Calculations with SevenNet-0 in SevenNet were used to find which of 10 crystals that contain copper has a formation energy of -0.57 eV/atom, within 0.08 eV/atom. We calculated one candidate at a time. The candidates and their known mean atomic mass are listed below.

\begin{tabular}{lrr}
\hline
candidate & structure & mean atomic mass (u) \\
\hline
NiCu3PtIr & P3m1 & 106.11 \\
CuScO2 & P-6m2 & 35.12 \\
CuInS2 & P6\_3/mmc & 60.62 \\
Na2CuAgO4 & Amm2 & 35.17 \\
CoNiCu & I4mm & 60.39 \\
CoNiCu2 & Imm2 & 61.18 \\
Al3Co2CuRu2 & P2/m & 58.06 \\
CuSn2O3 & Cmm2 & 58.16 \\
Zn3Cu & P6\_3/mmc & 64.92 \\
Li3CuF6 & R-3 & 19.84 \\
\hline
\end{tabular}

Earlier results for crystals that contain copper show that those with a higher mean atomic mass mostly have a higher formation energy. This trend guides the choice of candidates.

1. The first candidate was Zn3Cu, with a formation energy of -0.08 eV/atom.
2. The value was too high. The next candidate, Al3Co2CuRu2, has a lower mean atomic mass of 58.06 u, and it gave -0.39 eV/atom.
3. The last result exceeded the target. We therefore moved to a lower mean atomic mass and calculated CuScO2 (35.12 u), obtaining -2.01 eV/atom.
4. The last result fell short of the target. We therefore moved to a higher mean atomic mass and calculated Na2CuAgO4 (35.17 u), obtaining -0.84 eV/atom.

After four runs, no candidate met the search criterion. The values obtained, together with the selection rule, place the mean atomic mass of the sought crystal between 35.17 u and 58.06 u. No remaining untested crystal has a mean atomic mass in that range. The nearest value, -0.39 eV/atom, was obtained for Al3Co2CuRu2.